The question: at which biaxial strain in the (001) plane does the volume per atom of MnFe2CoB2 (Cm) reach 8.755 Å³, within 0.020 Å³? We answer it with PBE calculations in VASP. Only -1.6, -0.8, 0, +0.8 and +1.6 % can be used as settings.

We start at 0 %. The result is 8.843 Å³. The current result is too high. We know that stretching a crystal usually gives it more volume. So we move to −1.6 %. The result there is 8.662 Å³. Draw a straight line through the last two points. It hits the target near −0.78 %. The next run is at −0.8 % and gives 8.751 Å³. Close enough. The search stops after three runs.